We wanted to find the thickness of a film with (110) faces at which SrCl2 (fluorite) had an ionisation energy of 5.998 eV, give or take 0.003 eV. For that we ran PBE in SIESTA 5.4.2. Only the settings 7.3, 12.2, 17.1 and 22 Å are admissible for the calculations.

The first run, at 12.2 Å, gave 5.960 eV.

The value was below the target, but a single point did not show the direction, so we tried 17.1 Å next and got 5.998 eV.

That landed within the tolerance, which ended the search.